We are looking for a crystal among 9 crystals of space group P3m1 that contain sulfur with a band gap of 0.64 eV, give or take 0.04 eV. Each candidate is calculated in turn with LDA (VWN) in FLEUR. Before these calculations, all structures were relaxed with r2SCAN. The mean atomic mass is already known for every candidate, as listed below.

```
candidate    mean atomic mass (u)
Cd6Te3Se2S                 103.94
Hg6Te3Se2S                 148.03
Cd3TeSeS                    95.98
Zn2Cd2SeS3                  66.34
Zn2Pb2SeS3                  90.04
Cd2HgS3                     86.93
Zn3HgS4                     65.62
MgPb2Se2S                  104.78
Zn3Cd3Se2S4                 68.30
```

In earlier results for crystals of space group P3m1 that contain sulfur, the crystals with a smaller band gap were mostly the ones with a higher mean atomic mass, so we use the mean atomic mass to guide the search.

The first candidate, Hg6Te3Se2S, gives 0.00 eV. That is too low. The next candidate, MgPb2Se2S, has a lower mean atomic mass (104.78 u) and gives 0.28 eV. That is too low, so we pick a crystal with a lower mean atomic mass next: Cd2HgS3, whose mean atomic mass is 86.93 u. It gives 0.16 eV. The result for Cd2HgS3 moved away from the target, against the rule of thumb, so the mean atomic mass is not all that counts here. We carry on with the search. To bring the value up, we choose a crystal with a lower mean atomic mass, namely Zn3HgS4 (65.62 u). The result is 0.65 eV. The result falls inside the tolerance, so this crystal is the one we were after.